The goal is a lattice parameter a of 4.051 Å for Al2AsP (R3m), within 0.007 Å. We vary the share of As replaced by Sb and calculate with PET-MAD-S 1.6 in UPET 0.3.1. Calculations are available only at 0, 25, 50, 75 and 100 %.

We start at 50 %. This gives 4.036 Å. Too low so far. With one run, the way is unclear. We test 100 %, which gives 4.108 Å.

Runs at 50 % and 100 % bracket the target. We try 75 %, between them, and obtain 4.070 Å. No setting meets the tolerance. The target of 4.051 Å lies between the results for 50 % and 75 %, two neighbouring settings. The closer one is 50 %, with 4.036 Å. A straight line between the two results reaches the target near 61 %.